Share of Ge replaced by Sb and the density of Y2MgGe2 (P4/mbm)

In this example, runs with PBEsol in VASP 6.6.1 are made at different settings of share of Ge replaced by Sb until the density of Y2MgGe2 (P4/mbm) lies within 0.020 g/cm³ of 5.711 g/cm³. Calculations are available only at the following settings: 0, 25, 50, 75 and 100 %.

A first calculation at 75 % gives 5.629 g/cm³. The value is below the target. Since a single point gives no direction, a second run follows at 50 %. It gives 5.608 g/cm³.

The last step went the wrong way. The next run is therefore on the other side, at 100 %, and gives 5.718 g/cm³. Since this value is within the tolerance, no further run is needed. In total, the search took three runs.

All runs described above are collected in the following table in the order of execution.

```
share replaced (%)	density (g/cm³)
75	5.629
50	5.608
100	5.718
```